At what biaxial strain in the plane normal to [001] does the volume per atom of Ge2Sb2Te5 (P-3m1) reach 29.60 Å³, within 0.06 Å³? Calculations with PBEsol in the unnamed code answer this. The choice of setting is limited to -1.81, -1.51, -0.89, 0 and +2.15 %.

We start at 0 % and get 28.96 Å³.

The value so far is too low. Since stretching a crystal usually gives it more volume, the next setting is +2.15 %. It gives 29.59 Å³. That is within the tolerance, so no further run is needed. Total: two runs.